### Selecting one of the films that contain sulfur by its work function

Which of 10 films that contain sulfur has a work function of 4.25 eV, within 0.04 eV? To answer this, I calculated the work function of one candidate after another with PBEsol in VASP 6.6.1.

Each candidate's mean nearest-neighbour distance was already available from earlier calculations. I list them here.

```
candidate,crystal structure,film,mean nearest-neighbour distance (Å)
InS(010),Pnnm,5.3 Å,2.636
CoNiS2(10-10),P-3m1,11.6 Å,2.228
Pb5Se2S3(11-20),R-3m,6.3 Å,2.780
MnCoS2(10-10),P-3m1,8.5 Å,2.228
Ni3S2(0001),R32,4.7 Å,2.161
Ru5S2O8(100),–,"11 Å, S at the surface",1.961
TiNiS2(010),Imm2,11.2 Å,2.257
Pt2Te2SeS(11-20),P3m1,7.8 Å,2.468
CeS(110),rock salt,5.9 Å,2.740
MnS2(001),Pa-3,5.4 Å,2.210
```

I picked the next candidate using a trend seen in earlier results for films that contain sulfur, where those with a larger mean nearest-neighbour distance mostly have a smaller work function.

For the first candidate, Ru5S2O8(100), the calculation gives 5.47 eV. To bring the result down, I turned to TiNiS2(010), which has a larger mean nearest-neighbour distance of 2.257 Å. Its result is 5.12 eV. Since the result exceeds the target, the next candidate has a larger mean nearest-neighbour distance. I took Pt2Te2SeS(11-20) (2.468 Å) and obtained 5.06 eV. The value is above the target. Moving to a larger mean nearest-neighbour distance, I calculated Pb5Se2S3(11-20), whose mean nearest-neighbour distance is 2.780 Å, and found 4.27 eV. With this result, the crystal meets the target value 4.25 eV, and no further candidates were needed.